The task is to find a crystal with a Debye temperature of 921 K, within 30 K, among 13 crystals that contain titanium. The Debye temperature of each candidate is computed separately with PBEsol in VASP 6.6.1.

Values of mean nearest-neighbour distance for the candidates, known from earlier calculations, are given in the table.

```
candidate	structure	mean nearest-neighbour distance (Å)
Ti3Ni2Mo	P4/mmm	2.6025
Ti3VN4	Pm-3m	2.0881
TiMo	CsCl type	2.7065
CsTiTlF6	P3m1	2.1134
Ti3Pd2	I4/mmm	2.6419
ZrTi2Os3	P-3m1	2.6620
ZrTi2N	Cmmm	2.1034
TiGe2SnO8	Cmmm	1.9219
ScTi2B6	R-3m	1.9689
Ba2TiTaO6	Fm-3m	2.1862
Ti2VC3	I4/mmm	2.0869
Ti2TaAl5	P4/mmm	2.7633
TiMo2CN2	P-6m2	2.1476
```

In earlier results for crystals that contain titanium, crystals with a larger mean nearest-neighbour distance mostly have a lower Debye temperature. This rule, which applies to crystals that contain titanium, directs the search.

Start with TiMo2CN2. The result is 844 K.

The result is below target, so a smaller mean nearest-neighbour distance is called for. Ti2VC3 has 2.0869 Å and comes out at 961 K.

Linear estimate from the last two points: a mean nearest-neighbour distance of about 2.1077 Å. The closest remaining candidate is ZrTi2N, at 2.1034 Å, which gives 542 K.

The result falls short of the target. We therefore choose Ti3VN4, whose mean nearest-neighbour distance is smaller (2.0881 Å), and obtain 941 K.

The result meets the target of 921 K, so this is the crystal that was looked for.